**Finding the share of Hf replaced by Zr for a target band gap in Hf3Se5S (Cm)**

At which share of Hf replaced by Zr does the band gap of Hf3Se5S (Cm) reach 1.15 eV, within 0.01 eV? We answer this with HSE06@PBE calculations in GPAW 26.7.0. Structures come from an earlier relaxation with PBE+D3(BJ). Runs are only possible at the settings 0, 33.3, 66.7 and 100 %.

At 66.7 %, the calculation gives 1.02 eV. That is too low, and one run does not show which way to go, so a second run is made at 100 %. It gives 0.96 eV. The direction was wrong. On the other side, at 33.3 %, the result is 1.08 eV. Not far enough yet. Going further, to 0 %, gives 1.15 eV. This is within the tolerance, so the search ends.